GeS (single layer): vary biaxial strain in its plane until the film height is 2.62 Å (tolerance 0.01 Å). Calculated with MACE-MPA-0 using MACE 0.3.16. Runs are available only at -3, -1.5, 0, +1.5 and +3 %.

Initial setting −1.5 %, result 2.65 Å.

Above target, direction unknown from one point. Second run at −3 % gives 2.68 Å.

Estimate by straight line: 0.0 %. Next run at 0 %: 2.62 Å.

That meets the tolerance. No further runs needed.

Run list, in order of execution:

```
strain (%)  height (Å)
−1.5              2.65
−3                2.68
0                 2.62
```